Which crystal, of 15 crystals that contain tellurium, reaches a Debye temperature of 135.49 K, within 5.00 K? Candidates are calculated singly with PET-MAD-S 1.6 in UPET.

Each candidate's mean nearest-neighbour distance is already known from earlier calculations, as listed below.

| candidate | mean nearest-neighbour distance (Å) |
|---|---|
| Zn2Cd4Te5Se (Pmm2) | 2.709 |
| Cd5PbTeSe5 (Cm) | 2.686 |
| MgZn3HgTe5 (R3m) | 2.677 |
| Cu4TeSeS2 (P3m1) | 2.279 |
| Pb6Te3Se2S (C2/m) | 3.116 |
| CdHgTeS (P3m1) | 2.635 |
| CdSnPbTe3 (P3m1) | 3.135 |
| Mg4TeSe2S (I-42m) | 2.538 |
| K6HgTe4 (P6_3mc) | 3.222 |
| Zn8Te3Se3S2 (Pm) | 2.440 |
| Ga4Te2SeS3 (Cm) | 2.371 |
| Ca3SnTe4 (Pm-3m) | 3.187 |
| Zn4TeSe3 (Pmm2) | 2.480 |
| Zn4TeSe2S (P3m1) | 2.436 |
| Cd6TeS5 (C2) | 2.568 |

Earlier results for crystals that contain tellurium suggest that a larger mean nearest-neighbour distance usually comes with a lower Debye temperature. The search uses this. Mg4TeSe2S comes first. Its Debye temperature is 261.03 K. Above the target. K6HgTe4 has a larger mean nearest-neighbour distance, 3.222 Å, and gives 134.43 K. This is the crystal that was looked for, so the search ends.